For AlN (wurtzite), the share of Al replaced by Ga is varied until the bulk modulus equals 212.08 GPa within 0.80 GPa. Each run uses r2SCAN in VASP. The settings at which a run can be performed are 0, 25, 50, 75 and 100 %, and no intermediate values are available.

A first calculation at 75 % gives 201.04 GPa. Too low. A second run at 100 % is needed to see which way the value moves. It gives 196.07 GPa. By a linear estimate through the last two points, the target lies at about 19 %. The next run uses 25 % and yields 208.52 GPa. The last two runs define a straight line that meets the target at about 4 %. At 0 %, the nearest setting available, the result is 212.38 GPa. The result matches 212.08 GPa within the tolerance. The search ends here.